# Finding the strain along [11-20] under uniaxial stress at which Zr2CN (R-3m) reaches a given density

Consider Zr2CN (R-3m). Calculations with PBEsol in VASP are used to find the strain along [11-20] under uniaxial stress at which its density equals 7.064 g/cm³, to within 0.004 g/cm³. Only the settings -2.25, -1.5, -0.75 and 0 % are open to calculation, so the search proceeds over this list alone.

Our first run is made at -2.25 %, and it gives 7.126 g/cm³. At this stage the value is too high. It is known that stretching a crystal usually lowers its density, and so the setting -0.75 % should bring the value closer to the target. The run gives 7.066 g/cm³. This is within the tolerance of the target, so the search ends here.